# Screening crystals of the CsCl type for a target density

Among 16 crystals of the CsCl type, one with a density of 10.084 g/cm³, within 0.400 g/cm³, is sought. Candidates are calculated one at a time with PW91 in GPAW. The candidates, with their known mean atomic mass:

| candidate | mean atomic mass (u) |
|---|---|
| MnPd | 80.7 |
| RbI | 106.2 |
| MgAu | 110.6 |
| AuPd | 151.7 |
| YZn | 77.1 |
| SiPb | 117.6 |
| TiAu | 122.4 |
| CoSi | 43.5 |
| RuSi | 64.6 |
| TaIn | 147.9 |
| HfCo | 118.7 |
| CsBr | 106.4 |
| ZrSi | 59.7 |
| ZnCu | 64.5 |
| InW | 149.3 |
| LaZn | 102.1 |

Earlier results for crystals of the CsCl type show that a higher mean atomic mass mostly goes with a higher density. This guides the choice among the candidates.

The search starts with MnPd, whose density comes out as 8.936 g/cm³. Since the value is too low, the search moves to a higher mean atomic mass: RbI (106.2 u), giving 3.926 g/cm³. The result for RbI goes the wrong way, showing that mean atomic mass is not all that counts. The search continues. Since the value is too low, the search moves to a higher mean atomic mass: AuPd (151.7 u), giving 14.955 g/cm³. By a straight line through the last two results, the target lies at a mean atomic mass of about 131.6 u. TiAu (122.4 u) is nearest and yields 11.568 g/cm³. A linear estimate from the last two results places the target near a mean atomic mass of 109.6 u. The closest remaining candidate is MgAu, at 110.6 u, giving 10.163 g/cm³. The result is within the tolerance, and this crystal is the one sought.